## Minimum direct gap of crystals that contain gallium: search for a target value

Which of 11 crystals that contain gallium has a minimum direct gap of 2.325 eV, within 0.100 eV? The minimum direct gap is calculated with SCAN in GPAW, one candidate at a time. Geometries were taken from a prior relaxation with r2SCAN.

Known values of the mean atomic mass for all candidates are given below.

<table>
<tr><th>candidate</th><th>structure</th><th>mean atomic mass (u)</th></tr>
<tr><td>Al3GaH12</td><td>R-3m</td><td>10</td></tr>
<tr><td>GaN</td><td>wurtzite</td><td>42</td></tr>
<tr><td>ZnGaNO</td><td>Pmc2_1</td><td>41</td></tr>
<tr><td>Sc5GaN6</td><td>P4/mmm</td><td>32</td></tr>
<tr><td>Ga3In3As5P</td><td>Pmm2</td><td>80</td></tr>
<tr><td>GaAlAs2</td><td>P-4m2</td><td>62</td></tr>
<tr><td>Ga2CuAsS2</td><td>I-4m2</td><td>57</td></tr>
<tr><td>Ga5AsP4</td><td>Cm</td><td>55</td></tr>
<tr><td>K2GaBO4</td><td>F-43m</td><td>28</td></tr>
<tr><td>AlGaInAs3</td><td>Imm2</td><td>73</td></tr>
<tr><td>Zn2Al3GaO8</td><td>Cm</td><td>29</td></tr>
</table>

Earlier data on crystals that contain gallium show that the minimum direct gap is mostly smaller where the mean atomic mass is higher. This holds for crystals that contain gallium and directs the search. For AlGaInAs3, the first candidate, the minimum direct gap comes out as 0.810 eV. This is too low, so a crystal with a lower mean atomic mass is next: GaN, at 42 u. It gives 2.392 eV. This is the crystal sought. The search took two runs.